### Choosing the biaxial strain in the (0001) plane at which LaAl2BiO6 (R32) attains a required density

For LaAl2BiO6 (R32), which biaxial strain in the (0001) plane gives a density of 7.597 g/cm³, within 0.020 g/cm³? We answer this with calculations in the chgnet package, using CHGNet 0.3.0+D3(BJ). Runs are possible at -4.5, -3, -1.5 and 0 % and at no other settings.

The first run, at −1.5 %, gives 7.748 g/cm³.

So far the result is too high. Given that stretching a crystal usually lowers its density, the setting on the side indicated is 0 %, and it yields 7.605 g/cm³. That is close enough to the target to count, and the search ends here.